**The band gap of films that contain nitrogen and the search for a wanted value**

The question here is which of 10 films that contain nitrogen has a band gap of 2.16 eV, within 0.10 eV. The band gap is calculated with LDA in CP2K 2026.2, for one candidate at a time.

The table below gives the mean nearest-neighbour distance of every candidate, taken from earlier calculations.

| candidate | crystal structure | film | mean nearest-neighbour distance (Å) |
|---|---|---|---|
| Ti4CN3(010) | C2/m | 6.0 Å | 1.983 |
| Sc2InN3(010) | Immm | 6.8 Å | 2.199 |
| AlGaPN(11-20) | R3m | 3.5 Å | 1.924 |
| ScN(001) | – | 11 Å, Sc at the surface | 2.146 |
| In5As3N2(001) | – | 14 Å, N at the surface | 2.477 |
| AlGaB2N4(11-20) | P3m1 | 5.8 Å | 1.541 |
| YIn2N3(001) | – | 7 Å, In at the surface | 2.336 |
| AlB2N3(010) | Cm | 5.3 Å | 1.511 |
| ZrN(10-10) | NiAs type | 8.2 Å | 2.208 |
| NaNO2(010) | Imm2 | 5.4 Å | 1.508 |

Earlier results for films that contain nitrogen show that those with a larger mean nearest-neighbour distance mostly have a smaller band gap. This guides the choice among the candidates. The first candidate is ScN(001), whose band gap comes out as 0.00 eV. This is too low, so a crystal with a smaller mean nearest-neighbour distance comes next: AlB2N3(010), whose mean nearest-neighbour distance is 1.511 Å. It gives 2.60 eV. On a linear estimate from the last two results, the target corresponds to a mean nearest-neighbour distance of roughly 1.618 Å. The closest remaining candidate is AlGaB2N4(11-20), at 1.541 Å, which yields 2.10 eV. The value lies within the tolerance, so this is the crystal the search was meant to find.